Finding the pressure that gives SiCO4 (Cmmm) the right lattice parameter a

The question is which pressure gives SiCO4 (Cmmm) a lattice parameter a of 5.6927 Å, within a tolerance of 0.0100 Å. Each step is a calculation with LDA, carried out in VASP 6.6.1. Because runs can only be performed at 0, 5, 10, 15 and 20 GPa, the question comes down to choosing among these settings.

A first calculation at 0 GPa yields 5.8281 Å. It is known that pressure usually shortens the lattice parameters. Since the value found so far is too high, the search shifts accordingly to 5 GPa, where the result is 5.7523 Å. Fitting a straight line to the last two points puts the target near 8.9 GPa. At 10 GPa, the nearest setting available, the result is 5.6996 Å. That falls inside the tolerance, which brings the search to a close.

Gathered in one place, the runs look like this, listed from first to last.

| pressure (GPa) | a (Å) |
|---|---|
| 0 | 5.8281 |
| 5 | 5.7523 |
| 10 | 5.6996 |